To find the shear strain between [100] and [001] giving NbAs (I4_1md) a mean nearest-neighbour distance of 2.622 Å (tolerance 0.001 Å), a series of r2SCAN calculations was carried out in the unnamed plane-wave code. Runs can be carried out at 0, +0.75, +1.5 and +2.25 %, and nowhere in between.

The initial calculation, at 0 %, returns 2.625 Å. With the first result too high at an end of the range, only one side of the settings was left to try. Setting +0.75 % came next and yielded 2.622 Å. As this is within the tolerance around the target, the search ends.